Selecting from crystals that contain gallium by bulk modulus

The task is to find, among 8 crystals that contain gallium, a crystal with a bulk modulus of 64.77 GPa, within 0.40 GPa. Each candidate is calculated in turn with RPBE in GPAW.

Earlier calculations give the volume per atom of each candidate, listed below.

| candidate | volume per atom (Å³) |
|---|---|
| GaP (R-3m) | 22.00 |
| GaP (rock salt) | 17.70 |
| GaAlSb2 (P-4m2) | 30.91 |
| GaP (Pa-3) | 20.04 |
| GaAlAs2 (P-4m2) | 24.39 |
| GaAs (rock salt) | 20.17 |
| Al2GaAs3 (P3m1) | 24.29 |
| ScGa (CsCl type) | 19.51 |

In earlier results for crystals that contain gallium, volume per atom and bulk modulus mostly move in opposite directions: a larger volume per atom tends to mean a lower bulk modulus. First up is ScGa. Its bulk modulus is 70.43 GPa. Since the result is above the target, we pick a crystal with a larger volume per atom, namely GaAs (20.17 Å³). It gives 67.20 GPa. With the result above the target, the next choice is GaP (R-3m), which has a larger volume per atom of 22.00 Å³. Its result is 65.05 GPa. GaP (R-3m) gives 65.05 GPa, which meets the target of 64.77 GPa. We needed three runs to get there.